## A crystal with a target band gap among crystals of three elements

The target is a band gap of 2.50 eV, within 0.20 eV, among 14 crystals of three elements. Each candidate's band gap is calculated in turn with LDA+U in VASP. The crystal structures had been relaxed with PBE before these calculations. For every candidate, the mean atomic mass is known in advance:

| candidate | structure | mean atomic mass (u) |
|---|---|---|
| LaGeSn | I-4m2 | 110.1 |
| MgCd4Te5 | Imm2 | 111.2 |
| W2MoO9 | Cmmm | 50.6 |
| MgZnF4 | Cmmm | 27.6 |
| Nd2CuO4 | I4/mmm | 59.4 |
| NaCoO2 | R-3m | 28.5 |
| TiTaO4 | P2_1/c | 48.8 |
| Si3GeO8 | C2/m | 23.7 |
| FeSO4 | Cmcm | 25.3 |
| Nd2MnO4 | I4/mmm | 58.2 |
| MnCd4Te5 | Imm2 | 114.3 |
| TiSi3O8 | C2/m | 21.7 |
| ZrTiO4 | Pmn2_1 | 33.8 |
| ZnCoO2 | P3m1 | 39.1 |

Among crystals of three elements, a higher mean atomic mass has mostly gone with a smaller band gap in earlier results. That guided the choice here.

The first candidate is TiTaO4, with a band gap of 0.00 eV.

The value is too low, so a lower mean atomic mass is needed. Si3GeO8, at 23.7 u, gives 3.53 eV.

A linear estimate through the last two results puts the mean atomic mass at about 31.0 u. The nearest remaining crystal, NaCoO2 at 28.5 u, gives 2.46 eV.

NaCoO2 meets the target with 2.46 eV, after three runs.